Which of 9 crystals of space group P6_3/mmc has a band gap on the k-point mesh of 1.73 eV, within 0.20 eV? To answer this, PBE+U calculations are run in VASP on one candidate after another. Gaps under 0.1 eV are given as zero. Each candidate's mean atomic mass is known from the outset and is listed below.

```
candidate   mean atomic mass (u)
EuCu9Ag2                      78
Ba3VIr2O9                     66
Rb3Cr2F9                      38
BaSrCr2O6                     42
K3VGe2O7                      33
CrGaHg4O7                     80
Gd3InCu8                      91
GaInCo2O5                     42
Cs3MgFe2F9                    47
```

The choice was guided by a trend seen in earlier results for crystals of space group P6_3/mmc, namely that a higher mean atomic mass mostly comes with a smaller band gap on the k-point mesh.

The search begins with GaInCo2O5, for which the calculation gives 0.95 eV. This is too low, so a crystal with a lower mean atomic mass is tried next: K3VGe2O7, whose mean atomic mass is 33 u. It gives 1.83 eV. This value meets the target within the tolerance, so this crystal is the one being looked for.